Using PBE in VASP, we calculate the volume per atom of 10 crystals of space group P6/mmm one at a time until one reaches 29.74 Å³, within 0.70 Å³. The table below gives the mean atomic mass of each candidate, which is already known.

| candidate | mean atomic mass (u) |
|---|---|
| KHf2O2 | 86 |
| SnTe3 | 125 |
| Cd2Se3 | 92 |
| CaB2 | 21 |
| LaSc2F | 62 |
| Ti2C5 | 22 |
| Ca4YB4 | 32 |
| ScNb2O3 | 46 |
| CsH6 | 20 |
| BiO | 112 |

Earlier results for crystals of space group P6/mmm show that those with a higher mean atomic mass mostly have a larger volume per atom, and we use this to guide the choice of the next candidate.

The first candidate is SnTe3, whose volume per atom comes out at 47.61 Å³. Since the result is above the target, we turn to a crystal with a lower mean atomic mass, namely LaSc2F (62 u). It gives 30.01 Å³. This is the crystal we were looking for, so the search ends here after two runs.